We seek the pressure at which BeO (wurtzite) has a Young's modulus of 383.82 GPa, to within 2.00 GPa. The answer comes from PBEsol calculations run in Quantum ESPRESSO. The accessible settings are limited to 0, 3, 6 and 12 GPa.

The initial run is made at 0 GPa and gives 374.62 GPa.

The opening run, at an outermost setting, returned a value below the target. All remaining candidates lie on one side of it. The search continues with 6 GPa, which gives 390.72 GPa.

A linear estimate based on the two most recent runs gives about 3.4 GPa. The nearest setting available is 3 GPa, and the result there is 382.92 GPa.

The target of 383.82 GPa is thus met within the tolerance. The search ends after three runs.